Our task is to find, among 10 crystals of three elements, a crystal whose mean nearest-neighbour distance is 1.963 Å, within 0.030 Å. Each candidate is calculated in turn with PBEsol, using VASP.

Before any calculation, we already know the mean atomic mass of each candidate, as listed below.

| candidate | mean atomic mass (u) |
|---|---|
| Sr2CaF6 (Immm) | 36.59 |
| Cs2NaCl3 (P-3m1) | 65.86 |
| PdPtTe2 (Pmmm) | 139.18 |
| Al2GaP3 (Cm) | 36.10 |
| NbGaO4 (Cmmm) | 37.77 |
| NaFeSe2 (P4_12_12) | 59.19 |
| MgZnO2 (P6_3mc) | 30.42 |
| CrGe2Se3 (Immm) | 72.36 |
| Zr2TiO6 (I4/mmm) | 36.26 |
| GaB3Sb4 (P-43m) | 73.65 |

To choose the next candidate, we use a trend seen in earlier results for crystals of three elements: where the mean atomic mass is higher, the mean nearest-neighbour distance is mostly larger as well.

Our first candidate, GaB3Sb4, has a mean nearest-neighbour distance of 2.344 Å. The result is above the target. We therefore try Sr2CaF6, with a lower mean atomic mass of 36.59 u, and obtain 2.402 Å. Contrary to the rule of thumb, Sr2CaF6 took us further from the target. The mean atomic mass is evidently not the only factor, so we carry on. Since we are above the target, we choose a crystal with a lower mean atomic mass. MgZnO2, at 30.42 u, gives 1.972 Å. This is the crystal we were looking for, and the search ends here after three runs.